Using the unnamed code with PBEsol, a series of runs is made to locate the biaxial strain in the (001) plane at which the volume per atom of Mn2PdIr (C2/m) matches 13.592 Å³ to within 0.020 Å³. The set of permitted settings is limited to -1, 0, +1 and +2 %, and any run must use one of these.

At +2 %, the starting point, the result is 13.748 Å³. The value so far is too high. Since stretching a crystal usually gives it more volume, the next setting lies on the side this indicates, and +1 % gives 13.586 Å³. That lies within tolerance of the target of 13.592 Å³, and the search stops after two runs.